### Share of Fe replaced by Al as a means to set the distance to the site's neighbours of Fe3Ge2 (P-6m2)

The target is a distance to the site's neighbours of 2.4990 Å ± 0.0040 Å for Fe3Ge2 (P-6m2). The required share of Fe replaced by Al is found from PBEsol runs in the unnamed plane-wave code. The accessible settings are restricted to 0, 5.56, 11.11 and 16.67 %.

At 5.56 %, the result is 2.4915 Å. A second point is needed, as the value is too low and its trend unknown. At 0 %, it is 2.4686 Å. Reversing direction to 16.67 % yields 2.5965 Å. The target falls between 5.56 % and 16.67 %. The intermediate setting 11.11 % gives 2.5003 Å. This is within tolerance, and the search ends.